Mean nearest-neighbour distance of TiCoNiSi3 (R3m) as a function of biaxial strain in the (0001) plane

The question addressed is at which biaxial strain in the (0001) plane the mean nearest-neighbour distance of TiCoNiSi3 (R3m) comes to 2.344 Å, within 0.001 Å. It is answered with PET-OMat-S calculations in UPET. Calculations can be carried out at -2, -1, 0, +1 and +2 % and at no other settings.

A first run is made at +1 % and gives 2.350 Å.

Because stretching a crystal usually moves its atoms apart, and the value so far is too high, the search was moved to -1 %. A value of 2.336 Å was found.

The last two runs, joined by a straight line, point to about +0.1 %. The nearest setting that can be used is 0 %, where 2.344 Å is found.

The result is close enough to 2.344 Å, so the search is ended. In total, three runs were made.